# The band gap of CaCdBr4 (single layer) versus the share of Ca replaced by Sr, and where it meets the target

At what share of Ca replaced by Sr does CaCdBr4 (single layer) get a band gap of 3.083 eV, within 0.006 eV? Calculations with LDA in FLEUR MaX-R8.1 answer that. Before these runs, all structures were relaxed with PBE. Runs were only possible at 0, 25, 50, 75 and 100 %, so the answer is limited to those points.

First try: 50 %, which gives 3.021 eV. The result falls short, but one point can't tell which way to move. At 75 %, the second run gives 2.985 eV. The last two results, joined by a straight line, hit the target at roughly 7 %. So next is 0 %, giving 3.086 eV. Close enough: the result is within tolerance, and three runs were needed in total.